Looking through crystals that contain thallium for a crystal with a given maximum zone-centre phonon frequency without LO shift

Using UPET with PET-MAD-S 1.6, we go through 9 crystals that contain thallium, one at a time, to find a maximum zone-centre phonon frequency without LO shift of 448.06 cm⁻¹ within 20.00 cm⁻¹.

Here is the mean nearest-neighbour distance of each candidate, as found in earlier calculations.

| candidate | mean nearest-neighbour distance (Å) |
|---|---|
| KTlAs2F12 (P-1) | 1.8877 |
| In5TlBi6 (P-4m2) | 3.1155 |
| Na2TlBC2 (P-6m2) | 2.2446 |
| TiZnTl2S4 (C2/m) | 2.5859 |
| Mg2TlCd (F-43m) | 3.1258 |
| Lu2TlAg (Heusler) | 3.1271 |
| RbTlPb2I6 (P4/mmm) | 3.3936 |
| Tl2CS (R-3m) | 2.6129 |
| TlSiP (R3m) | 2.4427 |

We let earlier results for crystals that contain thallium guide the choice. In those, the ones with a larger mean nearest-neighbour distance mostly have a lower maximum zone-centre phonon frequency without LO shift.

We start with TiZnTl2S4, whose maximum zone-centre phonon frequency without LO shift comes out as 317.58 cm⁻¹.

That is too low, so the next candidate should have a smaller mean nearest-neighbour distance: TlSiP, with 2.4427 Å. It gives 461.57 cm⁻¹.

That matches the target of 448.06 cm⁻¹, so this is the crystal we were looking for, found after two runs.